**Searching among crystals of three elements for a crystal with a prescribed mean nearest-neighbour distance**

In this protocol the mean nearest-neighbour distance of 12 crystals of three elements is calculated one crystal after the other with PBEsol in GPAW until one of them reaches 2.727 Å within 0.030 Å. The candidates are listed below together with their mean atomic mass, which is known beforehand.

```
candidate         mean atomic mass (u)
MgZrSb2 (R-3m)                    89.8
LiNbS2 (P-6m2)                    41.0
InMo6Se8 (R-3)                    88.2
Y2InAs3 (P-6m2)                   86.2
NaLiS2 (C2/m)                     23.5
Au2PbP2 (Cmcm)                   132.6
Si5GeN8 (Cc)                      23.2
Ti6SeS5 (P-6m2)                   43.9
TaRhRu2 (P4/mmm)                 121.5
KSbO3 (Fd-3m)                     41.8
NbMnSi2 (Pmn2_1)                  51.0
Mn2NiPt (Pmmm)                    90.9
```

Earlier results for crystals of three elements show that those with a higher mean atomic mass mostly also have a larger mean nearest-neighbour distance, and this guides the choice of the next candidate.

The search starts with Ti6SeS5, whose mean nearest-neighbour distance is calculated to be 2.459 Å.

Since the result lies below the target, we turn to a crystal with a higher mean atomic mass, namely InMo6Se8 at 88.2 u. It gives 2.545 Å.

Because the last result is too low, we move to Mn2NiPt, whose mean atomic mass of 90.9 u is higher. The calculation yields 2.569 Å.

This is too low, so the next candidate should have a higher mean atomic mass. We choose TaRhRu2, whose mean atomic mass is 121.5 u, and obtain 2.717 Å.

The crystal therefore matches the target within the tolerance and is the one the search was looking for.